Among 10 crystals of four elements, we want one with a longitudinal speed of sound of 3.323 km/s, give or take 0.200 km/s. The calculations use PET-OMAD-S in UPET 0.3.1 and treat one candidate per run.

For each candidate, the volume per atom is already available from earlier calculations. The values are as follows.

```json
[
  {"candidate": "Mg2SiGeN4", "structure": "P2_1", "volume per atom (Å³)": 11.211},
  {"candidate": "Ba2Mg4SbAs3", "structure": "Cm", "volume per atom (Å³)": 27.760},
  {"candidate": "Al2Ga2Sb3P", "structure": "Amm2", "volume per atom (Å³)": 26.478},
  {"candidate": "CsK2La3S6", "structure": "C2/m", "volume per atom (Å³)": 29.435},
  {"candidate": "Sn2Pb2TeSe3", "structure": "P4/mmm", "volume per atom (Å³)": 28.837},
  {"candidate": "Sn4TeSe2S", "structure": "C2/m", "volume per atom (Å³)": 26.714},
  {"candidate": "TaNb4VN6", "structure": "Amm2", "volume per atom (Å³)": 10.123},
  {"candidate": "NaLiN2O6", "structure": "R-3", "volume per atom (Å³)": 10.867},
  {"candidate": "Cd4Te2SeS", "structure": "Pm", "volume per atom (Å³)": 30.172},
  {"candidate": "ScHfCo4Si4", "structure": "Cmmm", "volume per atom (Å³)": 13.092}
]
```

Among crystals of four elements, a larger volume per atom has mostly gone with a lower longitudinal speed of sound in earlier results, and the search uses this to choose the next candidate. First up is CsK2La3S6, with a result of 4.064 km/s. The target lies below this result, so the search continues with Cd4Te2SeS, which has a larger volume per atom of 30.172 Å³. It yields 3.402 km/s. Since this matches 3.323 km/s within the tolerance, the search ends with this crystal.